This search asks at which biaxial strain in the (001) plane the volume per atom of Zn3P2 (P4_2/nmc) reaches 17.652 Å³, within 0.030 Å³. PET-OMAD-S calculations in UPET answer it. The data set contains runs at -1.6, -0.8, 0, +0.8 and +1.6 % only.

We start at 0 % and obtain 17.906 Å³. The current value is too high, and stretching a crystal usually gives it more volume. The search therefore continues with -0.8 %, where it finds 17.774 Å³. The last two runs, joined by a straight line, point to about -1.54 %. The closest available setting, -1.6 %, gives 17.638 Å³. This lies within the tolerance, so the search stops.

The table below gives each run in the sequence in which it took place.

```
strain (%)	volume per atom (Å³)
0	17.906
-0.8	17.774
-1.6	17.638
```